Among 9 point defects in crystals that contain nitrogen, we searched for one with a change in volume per atom of −0.51 %, within 0.06 %, calculating the change in volume per atom with r2SCAN+SOC in the unnamed code for one candidate at a time.

The distance to the site's neighbours of each candidate, known from earlier calculations, is listed below.

```
candidate,crystal structure,defect,mean distance to neighbours (Å)
InN,wurtzite,"Rh-doped, cell of 36 atoms",2.003
Ca2AuN,Cmcm,12.5% Ti,1.862
HfN,rock salt,"Sb-doped, cell of 54 atoms",2.320
Al4PN3,P3m1,"S-doped, cell of 32 atoms",2.294
Hf3N4,I-43d,"As-doped, cell of 28 atoms",2.722
Zr3WMo2N6,R3,16.7% Hf,2.261
HfWN2,P-6m2,25% Zr,2.359
Ti2InN,P6_3/mmc,"Cd-doped, cell of 32 atoms",3.027
Zn2GeSnN4,Pc,"Ga-doped, cell of 32 atoms",1.935
```

Previous results on point defects in crystals that contain nitrogen showed the distance to the site's neighbours and the change in volume per atom mostly rising together, those with a larger distance to the site's neighbours having a larger change in volume per atom. This guided the search.

For S-doped Al4PN3, calculated first, the change in volume per atom came out as −0.13 %. As the result was too high, Zr3WMo2N6 with 16.7% Hf followed, with a smaller distance to the site's neighbours of 2.261 Å. It gave −0.31 %. The value lay above the target, and the search moved to a smaller distance to the site's neighbours. The candidate Rh-doped InN, with a distance to the site's neighbours of 2.003 Å, gave −0.47 %. This value fell within the tolerance, so the crystal was accepted and the search was concluded.